**Dependence of the formation energy of Cd4TeSe2S (Pmm2) on share of Cd replaced by Zn**

At what share of Cd replaced by Zn does the formation energy of Cd4TeSe2S (Pmm2) equal -0.791 eV/atom to within 0.005 eV/atom? This is determined by PET-MAD-S 1.6 calculations in UPET 0.3.1. Runs can be performed at 0, 25, 50, 75 and 100 %, and at no other setting.

Run 1: at 50 %, result -0.752 eV/atom. Since the result lies above the target and one run fixes no direction, a further run is made at 100 %. It yields -0.817 eV/atom. A straight line through the last two runs reaches the target at about 80 %. The nearest available setting is 75 %, which gives -0.793 eV/atom. The tolerance is met, and no further runs are needed. The search took three runs.